Which pressure gives CaF2 (fluorite) an isotopically pure lattice thermal conductivity at 300 K of 30.10 W/(m K), within 1.00 W/(m K)? This is found by calculation, with PET-MAD-S 1.6 in UPET. No setting other than 0, 5, 10 and 20 GPa can be run.

The first run, at 0 GPa, gives 8.83 W/(m K). The first run used the setting at one end of the range, and its value was too low. Only settings on one side remain, so 10 GPa is next. It gives 19.47 W/(m K).

On a linear estimate the target lies at about 20.0 GPa. The nearest setting that can be used is 20 GPa. It gives 29.94 W/(m K). The result is within the tolerance. The search is complete after three runs.